## Density of W3MoO12 (P4) as a function of biaxial strain in the (001) plane

This experiment determines, with PET-OMAD-S in UPET, the biaxial strain in the (001) plane at which W3MoO12 (P4) has a density within 0.008 g/cm³ of 6.490 g/cm³. The available settings are limited to -1.5, -1, -0.5 and 0 %, and each run uses one of these.

First setting: 0 %. Result: 6.392 g/cm³. The current result is too low. It is known that stretching a crystal usually lowers its density, so the search moves to -1 %, where the value is 6.494 g/cm³. That lies within the tolerance, and no further runs are needed.